## A crystal with a chosen density among crystals of space group P4mm

Here is how I searched the 13 crystals of space group P4mm for one with a density of 6.0 g/cm³, to within 0.2 g/cm³. Each density was calculated separately with PBE in the unnamed code. Below is a table of the candidates with their mean atomic mass, known in advance.

```
candidate	mean atomic mass (u)
Rb3Sc2N3	48.54
Sb3S5	65.70
GaN	41.87
BiAsSe	120.96
GaAs3	73.62
Ge2BiO2	77.25
MgSi3N	24.51
TiAl3	32.20
Ga3InP2	64.32
Al5H	22.65
HgGeSe3	102.03
CrCdB3	39.37
In3Cd3O2	89.21
```

In earlier results for crystals of space group P4mm, the ones with a higher mean atomic mass mostly have a higher density too, so I picked candidates with that in mind.

My first choice was TiAl3, and its density turned out to be 3.4 g/cm³. That is too low, so next I took a crystal with a higher mean atomic mass: Ge2BiO2, whose mean atomic mass is 77.25 u. It gave 6.8 g/cm³. A straight line through the last two results puts the target at a mean atomic mass of about 66.65 u. Of the crystals left, Sb3S5 comes nearest, at 65.70 u, and it gave 3.4 g/cm³. A linear estimate from the last two results gives a mean atomic mass of roughly 74.53 u, so I took GaAs3, the nearest of those left at 73.62 u, and got 6.0 g/cm³. That makes this crystal the one being looked for, and the search stops here.